**Matching a wanted transverse speed of sound within crystals that contain germanium**

The 9 crystals that contain germanium are searched for a transverse speed of sound of 3.10 km/s, within 0.10 km/s, by calculating one candidate at a time with PBEsol in VASP.

The table lists the mean nearest-neighbour distance of each candidate, as obtained in earlier calculations.

| candidate | structure | mean nearest-neighbour distance (Å) |
|---|---|---|
| CoSiGe | P4/mmm | 2.348 |
| Mg2SiGeO6 | R3 | 1.853 |
| NaLiGeTeO6 | R3 | 1.959 |
| SiGeSn2 | P-4m2 | 2.614 |
| GeTe | R3m | 2.829 |
| Si3Ge2SnN8 | C2 | 1.772 |
| ZnGeO3 | R-3c | 1.798 |
| Ge2SiN4 | spinel | 1.853 |
| LiAgGeN2 | P-4m2 | 2.016 |

The choice is guided by earlier results for crystals that contain germanium: where the mean nearest-neighbour distance is larger, the transverse speed of sound is mostly lower. First candidate: Ge2SiN4, giving 5.82 km/s. Too high, hence a larger mean nearest-neighbour distance. SiGeSn2, at 2.614 Å, gives 2.60 km/s. This is too low, so a crystal with a smaller mean nearest-neighbour distance comes next: CoSiGe, with 2.348 Å. It gives 3.02 km/s. This crystal meets the target 3.10 km/s within the tolerance and ends the search after three runs.